The question here is at which pressure the density of OsAsP (Pmn2_1) reaches 10.243 g/cm³, within 0.020 g/cm³. Calculations with MACE-MPA-0 in MACE 0.3.16 answer it. Since the calculations can only be done at 0, 2, 4, 6 and 8 GPa, the question really comes down to which of these settings gets closest.

Starting at 8 GPa, the value is 10.629 g/cm³. The current result is too high, and pressure raises the density. Putting those two together, the next setting to try was 4 GPa. It gave 10.448 g/cm³. A linear estimate from the last two runs suggests -0.5 GPa. I ran the nearest available setting, 0 GPa, and got 10.252 g/cm³. Since this is within the tolerance, the search is finished, with three runs in total.